**Crystals that contain aluminium: screening for a target mean nearest-neighbour distance**

Target for this search: a mean nearest-neighbour distance of 2.42 Å, within 0.03 Å, among 10 crystals that contain aluminium. The candidates are calculated one by one with r2SCAN in VASP.

As a guide, the mean atomic mass of each candidate is tabulated below.

```json
[
  {"candidate": "AlBAs2 (P-4m2)", "mean atomic mass (u)": 47},
  {"candidate": "AlGa4P4N (Cm)", "mean atomic mass (u)": 44},
  {"candidate": "AlGa2InAs4 (P-42m)", "mean atomic mass (u)": 73},
  {"candidate": "AlB3N4 (P-4m2)", "mean atomic mass (u)": 14},
  {"candidate": "Al3NiCu (P-3m1)", "mean atomic mass (u)": 41},
  {"candidate": "AlGa3InSbAs4 (Cm)", "mean atomic mass (u)": 77},
  {"candidate": "AlGa5Sb6 (C222)", "mean atomic mass (u)": 92},
  {"candidate": "Sc3Al3GaBN8 (Pm)", "mean atomic mass (u)": 26},
  {"candidate": "Al5GaAs5P (Cm)", "mean atomic mass (u)": 51},
  {"candidate": "Al5GaP6 (P-4m2)", "mean atomic mass (u)": 33}
]
```

Previous results for crystals that contain aluminium point to a common tendency, namely that a higher mean atomic mass mostly accompanies a larger mean nearest-neighbour distance. This informs the choice.

The search began with AlGa4P4N. Its mean nearest-neighbour distance came out as 2.19 Å. Too low. Following the rule of thumb, Al5GaAs5P was chosen next for its higher mean atomic mass of 51 u, and it gave 2.43 Å. The result matches the target of 2.42 Å, so this is the crystal that was looked for. The search took two runs.